**Matching a set effective electron mass within a group of crystals that contain silicon**

Goal: an effective electron mass of 0.58 mₑ ± 0.06 mₑ among 13 crystals that contain silicon. Candidates are calculated one by one (PBE, CP2K 2026.2). Before these calculations, the structures were relaxed using PBEsol. From earlier calculations, the candidates have the following minimum direct gaps.

| candidate | structure | minimum direct gap (eV) |
|---|---|---|
| Mg4SiPbO8 | F-43m | 2.2 |
| Zr2HfSi2GeN8 | Cm | 0.9 |
| SiGeSnPbO8 | Imm2 | 0.4 |
| ZnSiN2 | Pna2_1 | 3.8 |
| SiCO4 | P6_3 | 6.3 |
| Si4GeC5 | P3m1 | 3.1 |
| Ba3TaGa3Si2O14 | P321 | 4.1 |
| Zr3Si3N8 | Pm | 1.9 |
| ZnSiN2 | R3m | 0.8 |
| WSiO5 | Pm | 2.7 |
| Hf4SiGeSn2O16 | P-4m2 | 3.4 |
| HfSiCO6 | P1 | 4.8 |
| Zr3Si3N8 | P-6 | 2.1 |

For crystals that contain silicon, earlier results link a larger minimum direct gap mostly to a larger effective electron mass. The next candidate is picked accordingly.

For Mg4SiPbO8, tried first, the effective electron mass comes out at 0.26 mₑ.

Below the target, so a larger minimum direct gap is needed: Si4GeC5, at 3.1 eV, gives 0.34 mₑ.

By a straight line through the last two results, the target lies at a minimum direct gap of about 5.8 eV, so SiCO4 (6.3 eV) is next: 0.58 mₑ.

This matches 0.58 mₑ within the tolerance, so this crystal is the one looked for.